### Screening crystals of space group Pnma by their formation energy

Suppose we want a crystal with a formation energy of -1.68 eV/atom, give or take 0.03 eV/atom, among 10 crystals of space group Pnma. We calculate the formation energy of the candidates one by one with PET-OMAD-S, using UPET 0.3.1.

The table below lists the mean nearest-neighbour distance for each candidate, taken from earlier calculations.

```
candidate  mean nearest-neighbour distance (Å)
CuAsS                                    2.264
TiRuSi                                   2.473
MgH2                                     1.995
Ta2As3                                   2.599
AgAsS                                    2.326
TaIrSi                                   2.477
BaZrSe3                                  2.763
PdSn                                     2.655
GaAu                                     2.609
AuAsS                                    2.340
```

Earlier results for crystals of space group Pnma show that those with a larger mean nearest-neighbour distance mostly have a lower formation energy. We used this to guide our choice of candidates. First we calculate MgH2, which gives -0.15 eV/atom. The result is above the target. Following the rule of thumb, we turn to a larger mean nearest-neighbour distance and try PdSn (2.655 Å), which gives -0.58 eV/atom. Since we are above the target, we look for a larger mean nearest-neighbour distance. For BaZrSe3 it is 2.763 Å, and the result is -1.67 eV/atom. This crystal is therefore the one we set out to find, with -1.68 eV/atom as the target, and no further candidates needed checking.